Problem: find the share of Ga replaced by Al for which the mean nearest-neighbour distance of Ga3Sb3As4P2 (Cm) equals 2.5016 Å within a tolerance of 0.0005 Å. Calculations use rev-vdW-DF2 in VASP 6.6.1. Consider only 0, 33.3, 66.7 and 100 %, since runs at any other setting are not possible here.

A first calculation at 0 % gives 2.5065 Å.
At the outermost setting the value is too high. The remaining candidates all lie on one side, and the next is 66.7 %. This run gives 2.5004 Å.
We next take 33.3 %, between 0 % and 66.7 %, whose results enclose the target. It gives 2.5029 Å.
The search ends without a setting that meets the target 2.5016 Å. The results for the neighbouring settings 33.3 % and 66.7 % bracket it, yet both lie outside the tolerance. Setting 66.7 % comes closest, with 2.5004 Å. By linear interpolation, the target would be reached at about 51 %.